The question was which of 15 crystals of space group R3m has a mean nearest-neighbour distance of 2.5675 Å, within 0.0300 Å. We calculated the mean nearest-neighbour distance for one candidate at a time with PET-OMat-S in UPET. We used the known mean atomic mass of the candidates, listed here.

| candidate | mean atomic mass (u) |
|---|---|
| AlGa4P3N2 | 42.7 |
| CdS | 72.2 |
| Zn5TeSeS3 | 63.0 |
| CoCu3N | 52.7 |
| HfTiCN | 63.1 |
| Al3Ga2As5 | 59.5 |
| NaCNO | 16.3 |
| Al3In2SbAs4 | 73.2 |
| GaSbP2 | 63.4 |
| GaIn2BSb4 | 99.7 |
| Ga2In2As3P | 78.1 |
| Y2Sc2InN5 | 45.3 |
| CuGeTeS | 74.0 |
| AlGaPN | 35.4 |
| CuSbSe2 | 85.8 |

Earlier results had shown that, for crystals of space group R3m, the mean atomic mass and mean nearest-neighbour distance mostly rise together, a higher mean atomic mass going with a larger mean nearest-neighbour distance. This informed the choice.

1. For AlGaPN, the first candidate, the result was 2.0501 Å.
2. Since the result was too low, we chose CdS, with a higher mean atomic mass (72.2 u). Its result was 2.5703 Å.

With 2.5703 Å, CdS met the target of 2.5675 Å. The search took two runs.